So here's the problem: of 12 crystals of space group P1, which one has a density of 4.350 g/cm³, to within 0.100 g/cm³? We'll compute the density one candidate at a time, with HSE06 in the unnamed code.

The mean atomic mass of every candidate is known in advance, so here it is.

```
candidate	mean atomic mass (u)
TiGe3N4O2	35.4
Ga2CuAgTe2SeS	84.6
GaInAg2TeSe3	95.6
AlGaCu2SeS3	49.9
GaAg2BSeS3	58.9
Al8AgAu4Pt3	106.1
Sr4Ca2Li3Pt3	86.4
ZnGa2CdCu2S6	53.1
Zn2HgSe3	94.7
In4Cu4Te3SeS4	81.5
Ga2CuAgTeSe3	84.4
ZnCu2GeTe2Se2	84.8
```

For crystals of space group P1, the mean atomic mass and the density have mostly risen together in earlier results: a higher mean atomic mass, a higher density. That tells us where to look next.

For the first run we take ZnCu2GeTe2Se2 and get 5.693 g/cm³. The value is above the target, so we move to GaAg2BSeS3, with its lower mean atomic mass of 58.9 u. It gives 4.985 g/cm³. Using a straight line through the two latest results, we'd want a mean atomic mass of about 35.7 u. Among those left, TiGe3N4O2 is nearest at 35.4 u, and its result is 4.019 g/cm³. Fitting a straight line through the last two results gives a mean atomic mass near 43.5 u. We pick AlGaCu2SeS3, at 49.9 u, the nearest one left, and get 4.231 g/cm³. The linear estimate says a mean atomic mass of about 58.0 u. The best match left is ZnGa2CdCu2S6, with 53.1 u, and it comes out at 4.373 g/cm³. That is within the tolerance, so this crystal is the one we were looking for, found after five runs.